Using VASP 6.6.1 with LDA, candidates among 12 crystals that contain titanium are calculated one by one until one has a formation energy of -0.343 eV/atom, within 0.060 eV/atom. From previous calculations, the mean nearest-neighbour distance of each candidate is listed below.

```
candidate          mean nearest-neighbour distance (Å)
HfTiTa2Si4 (Pmm2)                                2.663
TiNbCo4 (F-43m)                                  2.436
Ti2MoCN2 (I4/mmm)                                2.097
TiAl (CsCl type)                                 2.709
TiSi3O8 (P3)                                     1.626
TiNbVN3 (P3m1)                                   2.079
Hf2Ti3CN4 (C2/m)                                 2.133
TiVSi2 (Pmm2)                                    2.555
Ti3NbC4 (R-3m)                                   2.148
TiTaAl2 (P4/mmm)                                 2.783
ZrTiSi2 (Pmmm)                                   2.678
Ti4V2CN (P-3m1)                                  2.233
```

Guide for the choice: in earlier results for crystals that contain titanium, mean nearest-neighbour distance and formation energy mostly rise together.

The first calculation, for TiNbVN3, gives -1.667 eV/atom. The result is below target. Next comes TiVSi2, whose mean nearest-neighbour distance is larger at 2.555 Å, and it gives -0.482 eV/atom. Drawing a straight line through the two latest points gives a mean nearest-neighbour distance of roughly 2.611 Å. HfTiTa2Si4, with 2.663 Å, is nearest and yields -0.410 eV/atom. On a linear estimate, the required mean nearest-neighbour distance is about 2.763 Å. The nearest remaining crystal, TiTaAl2 with 2.783 Å, gives -0.327 eV/atom. That matches. Search done after four runs.